**Searching among crystals that contain oxygen for a given minimum direct gap**

We look among 13 crystals that contain oxygen for one with a minimum direct gap of 4.75 eV, within 0.10 eV. The candidates are calculated one after the other with r2SCAN, using VASP 6.6.1. Previous calculations provide the formation energy of each candidate, and the table below gathers them together.

```
candidate   structure  formation energy (eV/atom)
Mg2GeSnO6        C2/m                       −2.22
AlPO4          P6_422                       −2.92
Na3In2CoO6       C2/m                       −1.77
BaSrTi2O6        P4mm                       −3.44
NaAg7O4          R-3m                       −0.34
Mg2ZnCdO4          Pm                       −2.15
SiCO4           P-3m1                       −1.52
LaTiAlPbO6   P4_2/mmc                       −3.09
Sr2ZrPbO6       Fm-3m                       −2.74
ZrTiGe2O6        P4mm                       −2.38
Ce3HfO8        P4/mmm                       −3.75
TaAsO4          P-4m2                       −1.98
YAlO3        P6_3/mmc                       −3.59
```

The choice is guided by earlier results for crystals that contain oxygen, in which those with a higher formation energy mostly have a smaller minimum direct gap. Starting with Na3In2CoO6, we obtain a minimum direct gap of 2.15 eV. The result is below the target. We therefore move to a lower formation energy and take YAlO3 (−3.59 eV/atom), which gives 4.71 eV. That matches the target, 4.75 eV, and the search ends here.